Search over pressure for a target Fermi velocity of Nb (bcc)

The Fermi velocity of Nb (bcc) was to be brought to 6.06 ×10⁵ m/s, within 0.02 ×10⁵ m/s, by choice of the pressure. The runs used PBEsol in VASP. Only the settings 0, 5, 10 and 15 GPa were available for the runs.

A first run at 10 GPa gave 5.97 ×10⁵ m/s.

The value was too low. With only one run, the direction was unknown, so a second run followed at 5 GPa, giving 5.85 ×10⁵ m/s.

A straight line through the last two runs reached the target at about 13.7 GPa. The nearest setting available, 15 GPa, gave 6.07 ×10⁵ m/s.

The value lay within the tolerance, which ended the search.